The aim is a minimum direct gap of 1.21 eV for Al2AsP (P-4m2), within 0.01 eV. The shear strain between [100] and [001] required is searched for with PBEsol in GPAW. Calculations are available for 0, +1.8, +3.6 and +5.4 % only.

Starting at 0 %, a value of 1.34 eV is obtained.

The first run was made at the extreme setting and gave a value that is too high, so only settings on one side remain. The next run, at +3.6 %, gives 1.21 eV.

At +3.6 %, a value of 1.21 eV is found, which meets the target. The search required two runs.